The heat capacity at 300 K across crystals of space group P6_3/mmc and how to hit a target

The aim here is to find, among 14 crystals of space group P6_3/mmc, one with a heat capacity at 300 K of 21.02 J/(K·mol of atoms) to within 0.30 J/(K·mol of atoms). Each candidate is calculated in turn using PET-OMAD-S in UPET 0.3.1. Each candidate's volume per atom has been calculated before, and the values are gathered here.

```
candidate	volume per atom (Å³)
BaO	24.4
GaAuO2	11.9
BaAuAs	26.7
GaCuO2	10.9
Nb2BAs	14.6
AlAgO2	11.0
C	5.6
ScOs2	16.3
AlCuO2	9.9
KCuTe	28.0
LiNbS2	15.4
BaLiSb	30.8
K3Bi	44.0
InCuO2	13.7
```

The choice is guided by earlier results for crystals of space group P6_3/mmc: those whose volume per atom is larger mostly have a heat capacity at 300 K that is higher. Our first calculation, for ScOs2, yields 23.97 J/(K·mol of atoms). The last result is too high, which points to a crystal with a smaller volume per atom. For GaCuO2, with 10.9 Å³, we get 19.66 J/(K·mol of atoms). From a linear estimate based on the last two results, the target lies at a volume per atom of about 12.6 Å³. Among those left, GaAuO2 is nearest (11.9 Å³) and gives 20.22 J/(K·mol of atoms). Since the result is below the target, the next candidate should have a larger volume per atom. We pick InCuO2 (13.7 Å³), which gives 20.24 J/(K·mol of atoms). That is too low, so we turn to a crystal with a larger volume per atom: LiNbS2, whose volume per atom is 15.4 Å³. It gives 21.83 J/(K·mol of atoms). With the result above the target, we try Nb2BAs, whose volume per atom of 14.6 Å³ is smaller. Its result is 21.00 J/(K·mol of atoms). This crystal fits the target of 21.02 J/(K·mol of atoms), which ends the search.